We look among 13 films that contain fluorine for one with an ionisation energy of 7.279 eV, within 0.200 eV. The ionisation energy is calculated for one candidate at a time, with PBEsol in GPAW. Before these calculations, all structures had been relaxed with PBE.

Known values of band gap from earlier calculations:

\begin{tabular}{lrrr}
\hline
candidate & crystal structure & film & band gap (eV) \\
\hline
SnF2(001) & P4\_12\_12 & 10.6 Å & 3.170 \\
CaF2(111) & – & 13 Å, F at the surface & 6.639 \\
NaYF4(11-20) & R-3m & 5.9 Å & 5.883 \\
Na3HF2(001) & C2/m & 6.3 Å & 4.072 \\
SrAgSeF(100) & P4/nmm & 10.5 Å & 0.623 \\
LuF3(10-10) & P-3m1 & 13.4 Å & 6.596 \\
NaBiF4(11-20) & R-3m & 8.2 Å & 4.259 \\
CaHF(110) & half-Heusler & 5.8 Å & 3.852 \\
MgZnF4(100) & Cmmm & 6.7 Å & 4.310 \\
Li4Cl3F(10-10) & – & 14 Å, F at the surface & 5.700 \\
Ca2BrF3(111) & – & 13 Å, Br at the surface & 4.161 \\
CdF2(111) & fluorite & 15.8 Å & 2.875 \\
PbF2(010) & Pnma & 7.8 Å & 4.328 \\
\hline
\end{tabular}

In earlier results for films that contain fluorine, a higher ionisation energy mostly comes with a larger band gap. Candidates are chosen with this in mind. First, SnF2(001): the ionisation energy is 5.641 eV. Since the value is too low, we try PbF2(010). Its band gap of 4.328 eV is larger. The result is 6.532 eV. Linear estimate: a band gap of about 5.299 eV. Nearest remaining candidate: Li4Cl3F(10-10), at 5.700 eV. Result: 7.041 eV. The last two results suggest, by a linear estimate, a band gap of about 6.342 eV. LuF3(10-10) is closest among those left, at 6.596 eV. It yields 8.692 eV. A straight line through the last two results puts the target at a band gap of about 5.829 eV. Of the remaining candidates, NaYF4(11-20) comes nearest, at 5.883 eV. It gives 8.020 eV. The search found no matching crystal. Judging by the results and the guiding rule, the wanted band gap lies between 5.700 eV and 5.883 eV. The untried candidates all fall outside these limits. Of the computed crystals, Li4Cl3F(10-10) came nearest, at 7.041 eV.